### Tuning the lattice parameter b of NbSb2 (C2/m) by share of Nb replaced by W

The aim is to find the share of Nb replaced by W that brings the lattice parameter b of NbSb2 (C2/m) to 3.677 Å, within 0.001 Å. Each run is a PBE calculation in VASP. For reference, the available settings are 0, 8.33, 16.67 and 25 %, and no others.

Starting at 0 %, the calculation gives 3.669 Å. Since the first run already used the outermost setting and fell short, only one side of the range is left to try. With 16.67 %, the value comes out at 3.672 Å. That was a step in the right direction, though too short. At 25 %, further along, the result is 3.677 Å. The result meets the target within the tolerance, which ends the search after three runs.